### Selecting from films with (11-20) faces by electron affinity

Using PW91 in VASP 6.6.1, candidates from 12 films with (11-20) faces are calculated one after another to find an electron affinity of 3.75 eV, within 0.05 eV. Before these calculations, all structures were relaxed with PBE.

Each candidate's band gap, known from earlier calculations, appears in the following table.

```
candidate         crystal structure    film  band gap (eV)
ZnSnO3(11-20)                   R3c  10.7 Å          0.845
Si5C(11-20)                    P3m1   3.6 Å          0.631
Li2TaSbO6(11-20)                R-3   5.2 Å          2.503
SnGeSiC(11-20)                 P3m1   7.5 Å          0.159
LiNbO3(11-20)                   R3c  10.4 Å          3.146
TiSiC2(11-20)                  P3m1   8.0 Å          0.694
SnPb2SeS2(11-20)               P3m1   8.5 Å          1.098
SiC2(11-20)                    P3m1   5.9 Å          0.392
LiAlO2(11-20)                  R-3m  12.7 Å          3.575
Ga2CS(11-20)                    R3m   7.0 Å          0.976
GaInSbAs(11-20)                 R3m   6.6 Å          0.346
CaCd2As2(11-20)               P-3m1   6.7 Å          0.204
```

In earlier results for films with (11-20) faces, the electron affinity is mostly smaller where the band gap is larger. This is used to choose the next candidate. For Si5C(11-20), the first candidate, the electron affinity comes out as 4.45 eV. With the result too high, SnPb2SeS2(11-20) is chosen for its larger band gap of 1.098 eV. It yields 3.37 eV. According to a straight line through the last two points, a band gap of about 0.934 eV should meet the target. The closest remaining choice, Ga2CS(11-20) at 0.976 eV, gives 4.27 eV. Based on the results so far and the selection rule, the crystal sought should have a band gap between 0.976 eV and 1.098 eV. None of the candidates not yet tried lies there, so the search closes after three runs without a match. The closest computed value belonged to SnPb2SeS2(11-20): 3.37 eV.